Searching crystals that contain copper for a target mean nearest-neighbour distance

Among 15 crystals that contain copper, one with a mean nearest-neighbour distance of 2.69 Å is sought. The tolerance is 0.04 Å. Candidates are calculated one after the other with SOGGA in VASP 6.6.1.

The mean atomic mass of every candidate is already known. It is listed below.

```
candidate            mean atomic mass (u)
CuPt8 (I4/mmm)                      180.5
Cu2HgSnSe2S2 (Fmm2)                  83.6
Al4CoNi2Cu (Pmmm)                    43.5
Cu2O (Pn-3m)                         47.7
CaCuBi (Pnma)                       104.2
Cu2HgSiTe4 (Pmn2_1)                 108.3
CuAgSi4P6 (Cm)                       39.1
Cu2ZnSnSe4 (I-4)                     78.4
TiCu (P4/nmm)                        55.7
Cu2HgSiS4 (Pmn2_1)                   60.5
NiCu (P-6m2)                         61.1
CdCu2SnSe4 (I-42m)                   84.3
CuWO4 (P-1)                          51.9
CuInS2 (I-42d)                       60.6
CaCuBi (P6_3/mmc)                   104.2
```

Earlier results cover crystals that contain copper. In them, a larger mean nearest-neighbour distance usually accompanies a higher mean atomic mass. That trend guides which candidate comes next.

The opening candidate is CuWO4, with a result of 1.85 Å.

This lies below the target. The search moves to a higher mean atomic mass. The candidate is CuPt8 (180.5 u), and it gives 2.69 Å.

This crystal is the one sought. The search ends.